The question is which of 10 crystals of space group P-6m2 reaches a maximum zone-centre phonon frequency without LO shift of 735.1 cm⁻¹ to within 40.0 cm⁻¹. Candidates are calculated one after another with LDA in VASP 6.6.1. Earlier calculations give the following values of mean nearest-neighbour distance for the candidates.

| candidate | mean nearest-neighbour distance (Å) |
|---|---|
| AlBP2 | 2.086 |
| Ca2TeS | 2.900 |
| Zn2IBr3 | 2.529 |
| Na3ICl2 | 2.846 |
| RbZnCO3F | 1.704 |
| AlBN2 | 1.646 |
| Lu2ScGaS6 | 2.468 |
| YZn3As2P | 2.367 |
| WMoSe4 | 2.512 |
| AlBAs2 | 2.172 |

Earlier work on crystals of space group P-6m2 shows that a larger mean nearest-neighbour distance is mostly found together with a lower maximum zone-centre phonon frequency without LO shift, and this is used to direct the search.

The search starts with RbZnCO3F, which gives 1524.9 cm⁻¹.

The result exceeds the target. The next candidate therefore has a larger mean nearest-neighbour distance: Lu2ScGaS6 (2.468 Å), which gives 423.0 cm⁻¹.

Linear estimate from the last two results: a mean nearest-neighbour distance of about 2.252 Å. The closest candidate left is AlBAs2, at 2.172 Å, which gives 580.4 cm⁻¹.

Too low. Moving to a smaller mean nearest-neighbour distance, the search takes AlBP2, whose mean nearest-neighbour distance is 2.086 Å, and obtains 729.8 cm⁻¹.

This is the crystal that was sought, and the search ends.